**Adjustment of pressure to a target lattice parameter a in Y2InCu3O6 (C2/m)**

The target is a lattice parameter a of 5.749 Å for Y2InCu3O6 (C2/m), with a tolerance of 0.010 Å. The pressure is varied between runs, each calculated with PET-MAD-S 1.6+D3(BJ) in UPET. At settings other than 0, 4, 8 and 12 GPa, no runs could be done.

The calculation at 0 GPa serves as a starting point and gives 5.962 Å.

It is known that pressure usually shortens the lattice parameters. With the current value too high, the search therefore moves to 8 GPa, where the result is 5.813 Å.

A straight line through the last two runs reaches the target at about 11.4 GPa. The nearest available setting is 12 GPa, which gives 5.749 Å.

With this value the tolerance is met, and the search is complete.